The target is a maximum zone-centre phonon frequency without LO shift of 798 cm⁻¹ for SiC (zinc blende), within 2 cm⁻¹. The setting to vary is biaxial strain in the (111) plane. Each run uses PBE in Quantum ESPRESSO. The settings at which a calculation may be performed are restricted to -1.5, -1, -0.5 and 0 %.

A first calculation at 0 % gives 776 cm⁻¹. The first run used a setting at one end of the range. Its result was too low. Only settings on one side remain. The next run uses -1 %. It gives 797 cm⁻¹. The target is 798 cm⁻¹, and this is within the tolerance. We stop here.